Selection of crystals that contain antimony with a given mean nearest-neighbour distance

Among 9 crystals that contain antimony, a crystal with a mean nearest-neighbour distance within 0.03 Å of 2.52 Å is sought. Each candidate is calculated in turn with PBE, using VASP.

The known mean atomic mass of the candidates is as follows.

| candidate | structure | mean atomic mass (u) |
|---|---|---|
| MgSb2O6 | P4_2/mnm | 40.42 |
| AlIn4SbAs5P | Cm | 84.47 |
| AlGa5SbAs5 | P2 | 72.66 |
| GaAlSb2 | C2/m | 85.06 |
| Al3GaSb2As2 | Fmm2 | 68.00 |
| GaSbP2 | P3m1 | 63.36 |
| AlGa5Sb2As4 | P1 | 76.57 |
| Ca2Pb3Sb3 | P-4m2 | 133.38 |
| Si2Sb3AsO14 | P3 | 36.02 |

The choice is guided by earlier results for crystals that contain antimony, in which a higher mean atomic mass mostly coincides with a larger mean nearest-neighbour distance.

1. Starting with AlIn4SbAs5P, the result is 2.60 Å.
2. Being above the target, this calls for a lower mean atomic mass. AlGa5Sb2As4, at 76.57 u, gives 2.52 Å.

This crystal meets the target of 2.52 Å within the tolerance, and the search stops.